Matching a set value of basal-plane product of resistivity and mean free path in a screen of crystals that contain yttrium

The aim was to identify, among 11 crystals that contain yttrium, a crystal whose basal-plane product of resistivity and mean free path equals 9.2 ×10⁻¹⁶ Ω m² to within 0.4 ×10⁻¹⁶ Ω m². Calculations at the PBEsol level were run with the unnamed plane-wave code for one candidate at a time.

Values of volume per atom from earlier calculations are collected below for all candidates.

```
candidate,volume per atom (Å³)
Li5Y (P6/mmm),21.47
YNi2B2C (I4/mmm),10.55
Y3Mg2In (P-3m1),26.00
YGa2 (P6/mmm),20.20
Y3Mg2Sn (P-3m1),25.77
YIr2Si2 (I4/mmm),16.15
YRh2Si2 (I4/mmm),15.97
Y3Zn2Cu (P4/mmm),21.20
La2Y2O (P4/mmm),24.63
YPt5 (P6/mmm),17.73
YB2 (P6/mmm),11.83
```

Among crystals that contain yttrium, a larger volume per atom has mostly been found together with a larger basal-plane product of resistivity and mean free path in earlier results. The choice of the next candidate is guided by this.

The calculations began with YPt5, whose basal-plane product of resistivity and mean free path came out as 12.3 ×10⁻¹⁶ Ω m².

Since the last result was too high, a candidate with a smaller volume per atom was taken. For YRh2Si2 (15.97 Å³), 18.9 ×10⁻¹⁶ Ω m² was obtained.

Against expectation, the value for YRh2Si2 lies further from the target. Evidently the volume per atom does not determine the outcome alone. The search was continued. A result above the target was obtained, so YNi2B2C was selected, having a smaller volume per atom of 10.55 Å³. The calculation gave 9.3 ×10⁻¹⁶ Ω m².

This crystal is therefore the one that was sought, and the search is ended.